I want the biaxial strain in the (001) plane at which Zn5TeS4 (I-4m2) has a mean nearest-neighbour distance of 2.3630 Å, to within 0.0007 Å. The runs are PET-OMAD-S calculations in UPET. The settings available to me are 0, +0.5, +1 and +1.5 %, and no others.

At 0 % the first run gives 2.3614 Å. The value so far is too low. Since stretching a crystal usually moves its atoms apart, I moved to +1 %, which gives 2.3683 Å. Since the target falls between 0 % and +1 %, the next run is at +0.5 %, which gives 2.3649 Å. Between 0 % and +0.5 % there is no further setting to try. Their results bracket 2.3630 Å, but neither falls within the tolerance. I note 0 % as the closest, with 2.3614 Å, and a linear estimate of about +0.23 % for where 2.3630 Å would be reached.